Selection of a crystal from crystals of space group Imm2 that contain phosphorus by its minimum direct gap

We search among 8 crystals of space group Imm2 that contain phosphorus for a crystal with a minimum direct gap of 1.805 eV, within 0.030 eV. We calculate the minimum direct gap for one candidate at a time with SCAN in VASP 6.6.1. For each candidate, the formation energy is known from earlier calculations, as the following table shows.

```
candidate,formation energy (eV/atom)
GaIn2SbP2,-0.28
B5SbAs2P2,-0.08
In4BAsP4,-0.09
AlIn4AsP4,-0.39
AlGaInP3,-0.49
GaIn4AsP4,-0.33
Ga3Sb2P,-0.22
Ga5SbAs2P2,-0.32
```

The choice of candidates follows a trend seen in earlier results for crystals of space group Imm2 that contain phosphorus. In these, a higher formation energy usually comes with a smaller minimum direct gap. We start with GaIn4AsP4 and obtain a minimum direct gap of 0.800 eV. The result lies below the target, which points to AlGaInP3 with its lower formation energy of -0.49 eV/atom. It yields 1.823 eV. This makes it the crystal sought, and the search stops here.